This entry records a search for the pressure at which AlB3N4 (Amm2) attains an effective electron mass of 0.744 mₑ to within 0.005 mₑ, using LDA in CP2K 2026.2. The geometries are taken from an earlier relaxation carried out with rVV10. Calculations for this entry are available only at 0, 0.5, 1, 1.5 and 2 GPa.

Starting at 0 GPa, the calculation gives 0.855 mₑ. Too high at the extreme setting, so the next run moves inward. At 0.5 GPa the result is 0.824 mₑ. Taking a straight line through the previous two runs, the target falls at about 1.79 GPa, and the closest setting that can be used, 2 GPa, produces 0.747 mₑ. This meets the target of 0.744 mₑ within the tolerance, and the search is complete.

All runs from the steps above are collected in the table below, kept in the order in which they were done.

```
pressure (GPa)  electron mass (mₑ)
0                            0.855
0.5                          0.824
2                            0.747
```